**Selecting from films with (100) faces that contain chlorine by band gap**

We searched 16 films with (100) faces that contain chlorine for a band gap of 4.039 eV within 0.200 eV, calculating one candidate at a time with PBEsol in VASP.

From earlier calculations, the candidates have the following mean nearest-neighbour distances:

```
candidate           crystal structure                     film  mean nearest-neighbour distance (Å)
Cs2SnBrCl5(100)                  I4mm                   11.1 Å                                2.715
Cu2NCl(100)                        C2                    7.1 Å                                1.883
Al2Sn2BrN4Cl(100)                   –   7 Å, Cl at the surface                                1.985
Al2Ga2AsP2Cl3(100)                  –  10 Å, As at the surface                                2.359
Ag5Br2Cl3(100)                   Immm                    3.9 Å                                2.425
Al2Ga2P3Cl3(100)                   C2                   20.5 Å                                2.350
Na2MgCl4(100)                    Pbam                   10.3 Å                                2.543
K2MgCl4(100)                   I4/mmm                    4.9 Å                                2.617
K3Na2Cl5(100)                    Immm                    6.2 Å                                2.864
Na5Br2Cl3(100)                   C2/m                    4.5 Å                                2.700
ZnCl2(100)                     Pna2_1                    9.6 Å                                2.196
Cu2AgCl3(100)                   I-4m2                    3.8 Å                                2.250
Al2Ga2SbP2Cl3(100)                  –  10 Å, Sb at the surface                                2.372
Sb2PClO(100)                   P4/nmm                    7.8 Å                                2.395
Al2Ga2P2NCl3(100)                   –   10 Å, N at the surface                                2.064
PbClF(100)                     P4/nmm                   10.2 Å                                2.592
```

Following earlier results for films with (100) faces that contain chlorine, in which a larger mean nearest-neighbour distance mostly came with a larger band gap, the choice is made accordingly.

First up is Al2Ga2P2NCl3(100): 2.115 eV. Too low. Next is Sb2PClO(100), with the larger mean nearest-neighbour distance of 2.395 Å, giving 0.499 eV. The result for Sb2PClO(100) moved away from the target, against the rule of thumb, so the mean nearest-neighbour distance is not all that counts. The search continues. Since the value is too low, we pick K3Na2Cl5(100) with its larger mean nearest-neighbour distance (2.864 Å) and obtain 4.002 eV. That matches 4.039 eV within tolerance, and this crystal is the one looked for, found after three runs.